At which pressure does the density of Si2GeSnO8 (P3) reach 3.14 g/cm³, within 0.02 g/cm³? This section answers the question with PBEsol calculations in Quantum ESPRESSO 7.5. Calculations are available only at 0, 2, 4, 6 and 8 GPa.

A first calculation at 0 GPa yields 2.86 g/cm³. So far the value is too low. It is known that pressure raises the density. The next run accordingly used 4 GPa and obtained 3.15 g/cm³. This lies within the tolerance, and the search ends after two runs.